This section finds the pressure at which K2SiF6 (Fm-3m) has a lattice parameter a of 7.41 Å, within 0.03 Å. The runs use PET-OMAD-S in UPET. Values can be obtained at 0, 3, 6, 9 and 12 GPa, but not in between.

The search starts at 0 GPa. This gives 8.10 Å. So far the value is too high. It is known that pressure usually shortens the lattice parameters. The search therefore moves to 3 GPa, which gives 7.81 Å. A straight line through the last two runs reaches the target at about 7.1 GPa. The nearest setting available is 6 GPa. It gives 7.63 Å. A linear estimate from the last two runs puts the target near 9.7 GPa. The closest available setting is 9 GPa, which gives 7.50 Å. A straight line through the last two points crosses the target at about 11.1 GPa. The run at 12 GPa, the nearest setting, gives 7.40 Å. This lies close enough to the target of 7.41 Å. The search stops after five runs.